Here it is shown how one of 12 films with (110) faces can be found with an electron affinity within 0.100 eV of 3.677 eV. Each calculation is made with PBE in GPAW 26.7.0 and covers a single candidate. The table below gives the mean nearest-neighbour distance for each candidate, as obtained in earlier calculations.

```
candidate       crystal structure                     film  mean nearest-neighbour distance (Å)
Zn3TeSe2(110)                   –  12 Å, Te at the surface                               2.4667
CsRbClF(110)                 P4mm                   12.6 Å                               2.8614
NaI(110)                rock salt                   11.3 Å                               3.1697
Ga5Bi2Sb3(110)                  –  11 Å, Bi at the surface                               2.6853
AlCuTe2(110)                I-42d                    4.3 Å                               2.5584
HfSnO4(110)                I4_1md                    7.3 Å                               2.0210
AgGaS2(110)                 I-42d                    6.1 Å                               2.3207
Rb2KCl3(110)                    –   8 Å, Rb at the surface                               3.3094
TlAs(110)             zinc blende                    6.7 Å                               2.7317
BAs(110)              zinc blende                   11.9 Å                               2.0567
HgTe(110)             zinc blende                   11.7 Å                               2.8295
Li5I3Cl2(110)                   –  11 Å, Cl at the surface                               2.6670
```

From earlier results it is known that, for films with (110) faces, the electron affinity is mostly smaller when the mean nearest-neighbour distance is larger. This rule, which is limited to films with (110) faces, is followed here.

1. The calculation is first made for HfSnO4(110), giving 5.473 eV.
2. A larger mean nearest-neighbour distance should bring the value down, so Zn3TeSe2(110) is chosen, with 2.4667 Å. Its result is 3.781 eV.
3. The next candidate is chosen with a straight line through the last two results, which meets the target at a mean nearest-neighbour distance of about 2.4941 Å. This is closest to AlCuTe2(110) (2.5584 Å), which gives 3.621 eV.

The target, 3.677 eV, is met within the tolerance, so the search ends with this crystal after three runs.